### Finding the pressure that gives CrAl3O6 (R3) its desired volume per atom

The aim here is to find the pressure at which CrAl3O6 (R3) attains a volume per atom of 9.005 Å³, to within 0.010 Å³. The answer comes from calculations with PBE, run in VASP. Calculations are available only at the following settings: 0, 1.5, 3 and 6 GPa.

An initial run is made at 0 GPa, and it gives 9.059 Å³. It is well established that pressure lowers the volume per atom. As the current result was too high, the setting 1.5 GPa was the sensible next choice, and it returned 9.000 Å³. That is close enough to the target of 9.005 Å³, so the search stops after two runs.